The biaxial strain in the (001) plane giving a density of 3.62 g/cm³ ± 0.01 g/cm³ for Si2SnO6 (C2) is sought. Runs are made with optB88-vdW in CP2K. No settings other than -1.5, -0.75, 0, +0.75 and +1.5 % can be run.

The first run is made at 0 %. Result: 3.65 g/cm³. Because stretching a crystal usually lowers its density, and the value obtained so far is too high, the search was moved to +1.5 %. This run gave 3.58 g/cm³.

A straight line through the last two runs reaches the target at about +0.64 %. The nearest available setting, +0.75 %, gives 3.62 g/cm³. This meets the target of 3.62 g/cm³ within the tolerance. No further runs were made.